## Selecting from crystals of space group R3 by mean nearest-neighbour distance

Among 10 crystals of space group R3, the search looks for a mean nearest-neighbour distance of 1.967 Å, within 0.020 Å. Each candidate receives its own calculation with PET-OMat-S in UPET. Below, the table shows the mean atomic mass of each candidate, available beforehand.

| candidate | mean atomic mass (u) |
|---|---|
| Li2Sb2Te3O3 | 69 |
| YAl3O6 | 27 |
| MnRu3Ge4 | 81 |
| Li2NbBiO6 | 41 |
| FeIr3Sn4 | 138 |
| Fe3SeO6 | 34 |
| MgTi2MnO6 | 27 |
| Cr2BiPO6 | 44 |
| Ga3InO6 | 42 |
| TaWMoP3 | 92 |

Among crystals of space group R3, a higher mean atomic mass mostly goes with a larger mean nearest-neighbour distance, according to earlier results. The search uses this to choose candidates.

Starting with Li2Sb2Te3O3, the search obtains 2.363 Å. That is too high, so the next candidate has a lower mean atomic mass: MgTi2MnO6, with a mean atomic mass of 27 u. It gives 1.928 Å. A straight line through the last two results reaches the target at a mean atomic mass near 31 u. Nearest among those left is Fe3SeO6 (34 u), with a result of 1.960 Å. The result for Fe3SeO6, 1.960 Å, matches the target of 1.967 Å, and the search stops after three runs.